Selecting a crystal by effective electron mass from among crystals that contain silicon

Which of the 12 crystals that contain silicon has an effective electron mass of 0.229 mₑ, to within 0.020 mₑ? The effective electron mass is calculated for one candidate at a time with SCAN in VASP. Each candidate's minimum direct gap has already been calculated. The values are summarised in the table below.

```
candidate          minimum direct gap (eV)
HfSiC2 (P3m1)                         1.62
SiO2 (I4_1/amd)                       7.91
BaNa2SiS4 (I-42m)                     3.35
SiGePbO6 (P2)                         1.97
LaScSi2O7 (C2)                        5.49
Si3GeSnC3 (C2)                        0.65
SiO2 (P3_221)                         6.83
Si13C (R3)                            1.59
SiO2 (rutile)                         6.48
Mg4HfSiO8 (F-43m)                     5.28
HfSiO4 (Cmmm)                         2.43
SiGeSn2Se4S4 (C2)                     2.19
```

Earlier results for crystals that contain silicon show that those with a larger minimum direct gap mostly have a larger effective electron mass, and this guides the choice of the next candidate.

The first candidate is SiO2 (P3_221), with a calculated effective electron mass of 0.495 mₑ. Too high. The next choice is LaScSi2O7, whose minimum direct gap of 5.49 eV is smaller, and it yields 1.951 mₑ. The rule of thumb fails for LaScSi2O7, whose result lies further from the target. The minimum direct gap alone does not decide the outcome, and the search carries on. As the value exceeds the target, a crystal with a smaller minimum direct gap is chosen next. This is Si13C, at 1.59 eV, and the result is 0.274 mₑ. Since the value is too high, Si3GeSnC3 is tried next because of its smaller minimum direct gap of 0.65 eV. Its result is 0.240 mₑ. This is the crystal the search was looking for, so it ends here.